Band gap across crystals that contain zirconium and the search for a target value

Among 13 crystals that contain zirconium, I looked for one with a band gap of 2.8 eV to within 0.2 eV. The calculations were done with SCAN in VASP, one candidate at a time. These values were computed on structures that had already been relaxed with PBEsol.

We already know the mean atomic mass of all the candidates. They are listed here:

```
candidate   structure  mean atomic mass (u)
ZrTaCN         P4/mmm                    75
ZrTiN2           R-3m                    42
Sr2ZrPbO6        I4/m                    57
Zr3HfO8         P-4m2                    48
ZrTi2SnO8        Pmm2                    36
ZrHfSi2O8       I-4m2                    38
Zr4HfCN4         Imm2                    61
Ba2ZrSnO6        I4/m                    58
ZrPtSi           Pnma                   105
Zr2HfTiS8        Pmm2                    55
ZrO2           P2_1/c                    41
ZrCo5RuGe6       Cmm2                    71
Zr2HfTiO8        Amm2                    45
```

The choice was guided by earlier results for crystals that contain zirconium, where those with a higher mean atomic mass mostly had a smaller band gap.

The first calculation, for Zr2HfTiS8, gave 0.0 eV. Since the result is below the target, I moved to a lower mean atomic mass and took ZrTi2SnO8 (36 u), which gave 2.8 eV. Since that is close enough to 2.8 eV, this crystal is the one the search was meant to find, and the search ends after two runs.